## A chosen heat capacity at 300 K sought among crystals that contain aluminium

The question was which of 11 crystals that contain aluminium has a heat capacity at 300 K of 17.24 J/(K·mol of atoms), within 0.20 J/(K·mol of atoms). The heat capacity at 300 K was calculated with PBEsol in VASP, for one candidate at a time.

For each candidate the mean nearest-neighbour distance was known beforehand from earlier calculations, as shown in the following table.

| candidate | structure | mean nearest-neighbour distance (Å) |
|---|---|---|
| ScAl3Ir4 | Im-3m | 2.632 |
| TaAl | Cmmm | 2.801 |
| Al4P3N | P-43m | 2.121 |
| Al2GaN3 | I-4m2 | 1.903 |
| VAlO4 | Cmcm | 1.739 |
| AlGaCu2Se4 | I-4 | 2.397 |
| TiTaAl2 | Pmmm | 2.791 |
| ScAlN2 | P-4m2 | 1.967 |
| Al4Ni3Os | Im-3m | 2.516 |
| Al3Ga5Au4 | P-43m | 2.602 |
| Al2GaAs2P | P3m1 | 2.411 |

Among crystals that contain aluminium, earlier results indicate that the heat capacity at 300 K is mostly higher where the mean nearest-neighbour distance is larger. This served as a guide in the search.

For AlGaCu2Se4, the first candidate, the heat capacity at 300 K came out as 23.40 J/(K·mol of atoms).

The result exceeded the target, and Al2GaN3, whose mean nearest-neighbour distance was 1.903 Å, was chosen for its smaller mean nearest-neighbour distance. It gave 16.14 J/(K·mol of atoms).

By a linear estimate through the last two results, the target lies at a mean nearest-neighbour distance of about 1.978 Å. Among the remaining candidates, ScAlN2 is closest, at 1.967 Å, and gave 17.35 J/(K·mol of atoms).

This crystal is therefore the one that was looked for, and the search was ended there.